# Selection among crystals of space group P3m1 that contain copper by Debye temperature

Among 15 crystals of space group P3m1 that contain copper, a crystal is sought whose Debye temperature is 435 K ± 10 K. Candidates are calculated one by one with MACE-MPA-0 in MACE 0.3.16. Known mean atomic mass of the candidates:

```
candidate       mean atomic mass (u)
Al7Co4Cu3                         44
Al2CuPt2                         102
In2Co3Cu3Ag3Pd                    86
Co10NiCu                          59
CoNiCu3Pt                         84
HfCo2Cu                           90
FeCuSe2                           69
MgCuSeS                           50
InNi2CuSb                         84
NbCo2Cu                           69
AlCuAg2                           77
NiCu2Ir                           95
InCuAg2                           99
InCu3Au3Sn5                      124
Al3CoCu                           41
```

Rule from earlier results, limited to crystals of space group P3m1 that contain copper: a higher mean atomic mass mostly goes with a lower Debye temperature. This rule guides the choice.

The first run, on CoNiCu3Pt, yields 344 K. Since the value lies below the target, FeCuSe2 is chosen for its lower mean atomic mass of 69 u. It yields 175 K. The result for FeCuSe2 does not follow the rule of thumb and moves away from the target. The mean atomic mass alone does not govern the outcome. The search continues. Since the value lies below the target, Al3CoCu is chosen for its lower mean atomic mass of 41 u. It yields 560 K. From a straight line through the two latest results, the mean atomic mass sought is about 50 u, so MgCuSeS, whose mean atomic mass of 50 u is nearest among those remaining, is calculated next. It gives 203 K. A linear estimate gives about 44 u for the mean atomic mass required. Among the candidates not yet calculated, Al7Co4Cu3 is closest at 44 u. Its result is 430 K. With this result the crystal matches the target of 435 K within the tolerance, and the search stops.